**Finding the strain along [11-20] under uniaxial stress that gives Al2GaInO6 (R3) its target volume per atom**

The question for Al2GaInO6 (R3) is at which strain along [11-20] under uniaxial stress its volume per atom reaches 10.15 Å³, within 0.01 Å³. We answer it with PBE calculations in VASP. The choice is restricted to the settings we can actually run, which are -3, -1.5, 0, +1.5 and +3 %.

At 0 %, the first result is 10.01 Å³.

So far the result is too low. We know that stretching a crystal usually gives it more volume, so that points to +1.5 % as the next setting. It gives 10.08 Å³.

The straight line through the two most recent runs hits the target around +3.0 %. At +3 %, the nearest available setting, we get 10.15 Å³.

That is inside the tolerance, so the search stops here after three runs.

Here is the full list of runs described above, in order:

| strain (%) | volume per atom (Å³) |
|---|---|
| 0 | 10.01 |
| 1.5 | 10.08 |
| 3 | 10.15 |